The question is at which thickness of a film with (001) faces the ionisation energy of ScVO4 (I4_1/a) reaches 8.119 eV, within 0.004 eV. Calculations with LDA in CP2K answer it. Structures were not relaxed in this step. They had been relaxed beforehand with HSE06. No runs can be made at settings other than 5.3, 7.9, 10.6 and 13.2 Å.

Run 1: 7.9 Å. Result: 8.130 eV. This value is too high. One run does not show which way to go. A second run is therefore made at 5.3 Å. It gives 8.190 eV. Turning around, the next run is at 13.2 Å. The result is 8.107 eV. One result is above the target and one below, at 7.9 Å and 13.2 Å. The next setting, 10.6 Å, lies between them. It gives 8.117 eV. This value is within the tolerance around the target of 8.119 eV. The search is complete after four runs.

The table below lists all runs described above, in the order in which they were made.

| thickness (Å) | ionisation energy (eV) |
|---|---|
| 7.9 | 8.130 |
| 5.3 | 8.190 |
| 13.2 | 8.107 |
| 10.6 | 8.117 |